The question was what strain along [1-100] under uniaxial stress brings the mean nearest-neighbour distance of ZrSn3Se8 (P-3m1) to 2.7138 Å, give or take 0.0007 Å. I searched for the answer with PBE+D3(BJ) in GPAW 26.7.0. Any run I do has to be at one of -1.5, 0, +1.5 and +3 %, as no other settings are possible.

I started at 0 % and got 2.7083 Å.

The last result was too low, and since stretching a crystal usually moves its atoms apart, +1.5 % was the sensible next setting. That run gave 2.7117 Å.

Following a straight line through the last two results, I expected the target near +2.4 %. So I tried +3 %, the nearest setting, and got 2.7142 Å.

This is close enough to 2.7138 Å, and the search ended with that run.

Listed in the order I made them, these are all the runs mentioned above.

| strain (%) | mean nearest-neighbour distance (Å) |
|---|---|
| 0 | 2.7083 |
| 1.5 | 2.7117 |
| 3 | 2.7142 |